A target electron affinity among films with (11-20) faces that contain phosphorus

Which of the 13 films with (11-20) faces that contain phosphorus has an electron affinity of 3.802 eV, within 0.090 eV? We calculate the electron affinity of one candidate after another with PBEsol in GPAW 26.7.0.

We begin from the mean nearest-neighbour distances obtained in earlier calculations, shown for each candidate in the table that follows.

```
candidate         crystal structure    film  mean nearest-neighbour distance (Å)
Cd2PI(11-20)                   P3m1  10.9 Å                               2.5621
Al2AsP(11-20)                  P3m1   7.9 Å                               2.3612
CdSnAsP(11-20)                  R3m   4.2 Å                               2.5040
Ga2AsP(11-20)                   R3m   8.0 Å                               2.3630
K4HgP2(11-20)                  R-3m  11.2 Å                               2.8275
KTiPBr(11-20)                   R3m   3.8 Å                               2.6217
In2AsP(11-20)                  P3m1   8.4 Å                               2.5402
Ba2PCl(11-20)                  R-3m   4.6 Å                               2.9600
Al2InAsP2(11-20)               P3m1   4.0 Å                               2.3587
SrZrPI(11-20)                   R3m   8.1 Å                               2.7110
AlInBiP(11-20)                  R3m   6.5 Å                               2.4932
In2SbP(11-20)                  P3m1   8.7 Å                               2.5897
SrZn2P2(11-20)                P-3m1   4.0 Å                               2.4616
```

For films with (11-20) faces that contain phosphorus, earlier results indicate that the mean nearest-neighbour distance and the electron affinity mostly move in opposite directions, with a larger mean nearest-neighbour distance going with a smaller electron affinity. We let this guide the search. AlInBiP(11-20) is calculated first, and its electron affinity is 4.668 eV. The result is too high, so we pick KTiPBr(11-20), which has a larger mean nearest-neighbour distance of 2.6217 Å. Its calculation gives 2.838 eV. Taking the last two results as points on a straight line places the target at a mean nearest-neighbour distance near 2.5540 Å. With 2.5621 Å, Cd2PI(11-20) is the nearest remaining candidate. It gives 4.022 eV. A linear estimate based on the last two results gives a mean nearest-neighbour distance of about 2.5732 Å, and In2SbP(11-20), with 2.5897 Å, is closest among the remaining candidates. Its result is 3.878 eV. This is the crystal we were looking for, so the search ends here after four runs.